## Matching a target electron affinity within a set of films with (001) faces that contain iodine

Target: an electron affinity of 4.1 eV, within 0.1 eV, among 11 films with (001) faces that contain iodine. Candidates are calculated one at a time with PBE in GPAW 26.7.0. Previously calculated mean nearest-neighbour distances of the candidates are as follows.

```
candidate	crystal structure	film	mean nearest-neighbour distance (Å)
NaI(001)	rock salt	12.8 Å	3.209
TlI(001)	–	8 Å, Tl at the surface	3.219
Cs2KI3(001)	–	11 Å, Cs at the surface	3.598
Rb2KI3(001)	–	11 Å, Rb at the surface	3.594
RbI(001)	–	8 Å, Rb at the surface	3.662
BaI2(001)	Pnma	10.8 Å	3.485
CsI3(001)	Pnma	10.5 Å	3.195
KI(001)	–	11 Å, K at the surface	3.558
CsI(001)	–	8 Å, Cs at the surface	3.823
SrI2(001)	Pnma	17.0 Å	3.256
KNa2I3(001)	–	11 Å, Na at the surface	3.325
```

Earlier results for films with (001) faces that contain iodine show that those with a larger mean nearest-neighbour distance mostly have a smaller electron affinity. This guides the choice of candidates.

1. Candidate 1, Cs2KI3(001): electron affinity 1.1 eV.
2. Below target. NaI(001), whose mean nearest-neighbour distance is smaller at 3.209 Å, gives 2.3 eV.
3. That is too low. Next comes a crystal with a smaller mean nearest-neighbour distance: CsI3(001), at 3.195 Å. It gives 4.1 eV.

With a target of 4.1 eV, this crystal meets the criterion, and no further crystals are needed.